Crystals that contain magnesium with a target minimum direct gap: a computational search

Among 12 crystals that contain magnesium, we seek one with a minimum direct gap of 5.25 eV within 0.10 eV. The minimum direct gap is calculated for one candidate at a time with HSEsol in the unnamed code. Prior to these calculations, all structures had been relaxed using PBE. The table below lists the previously known mean atomic mass of each candidate.

\begin{tabular}{lrr}
\hline
candidate & structure & mean atomic mass (u) \\
\hline
Mg4ZnO5 & I4/m & 24 \\
MgTiO3 & R-3 & 24 \\
MgZn2CdO4 & Amm2 & 41 \\
MgGaInO4 & R3m & 39 \\
Mg3Cd3Se5S & P3m1 & 70 \\
La4MgS6O & P6\_3mc & 66 \\
MgSnO3 & R-3 & 38 \\
MgGeO3 & R-3 & 29 \\
Mg2ZrTiS6 & R3 & 38 \\
Mg4CdO5 & I4/m & 29 \\
MgSnB2O6 & R-3 & 26 \\
Mg2ZnCdO4 & Cm & 36 \\
\hline
\end{tabular}

Within crystals that contain magnesium, a higher mean atomic mass has mostly been found together with a smaller minimum direct gap in previous results, and this observation informs which candidate is examined next.

We begin with MgGaInO4, for which the minimum direct gap comes out as 3.50 eV. With the result too low, Mg4ZnO5 is selected for its lower mean atomic mass (24 u). Its calculated value is 5.27 eV. This crystal is therefore the one sought, and the search ends after two runs.